### Elastic constant C12 across crystals that contain selenium: finding a crystal with a set value

The task is to find, among 12 crystals that contain selenium, a crystal whose elastic constant C12 is 40.0 GPa within 2.0 GPa. Each candidate is computed in turn with AM05 in SIESTA 5.4.2. Before starting, we collect the mean nearest-neighbour distance of each candidate from earlier calculations in a table.

```
candidate   structure  mean nearest-neighbour distance (Å)
Rb2GaInSe4      I-42m                                 2.74
Bi2SeO2        I4/mmm                                 2.53
MgCd2Se3       P6_3mc                                 2.63
Rb2ScInSe4      I-42m                                 2.82
Zn6Se5S          P3m1                                 2.41
Au2Se           Pn-3m                                 2.43
Zn2SeS          P-4m2                                 2.36
LiInSe         P4/mmm                                 2.68
Na2Se           Pn-3m                                 2.72
NbCu3Se4        P-43m                                 2.46
Zn2TeSe          P3m1                                 2.52
ZnCd3Se4        P-43m                                 2.52
```

Here we rely on earlier results for crystals that contain selenium, in which a larger mean nearest-neighbour distance mostly goes together with a lower elastic constant C12.

Starting with Zn6Se5S, the calculation gives an elastic constant C12 of 57.7 GPa. To bring the result down, the search picks a crystal with a larger mean nearest-neighbour distance: Bi2SeO2 (2.53 Å). It gives 73.8 GPa. Against the rule of thumb, the result for Bi2SeO2 moved away from the target, so mean nearest-neighbour distance is not all that counts. The search continues. To bring the result down, the search picks a crystal with a larger mean nearest-neighbour distance: Rb2GaInSe4 (2.74 Å). It gives 10.2 GPa. From a linear estimate, the target corresponds to a mean nearest-neighbour distance near 2.64 Å. The closest remaining crystal is MgCd2Se3, at 2.63 Å, and its result is 40.0 GPa. With this crystal the search ends after four runs.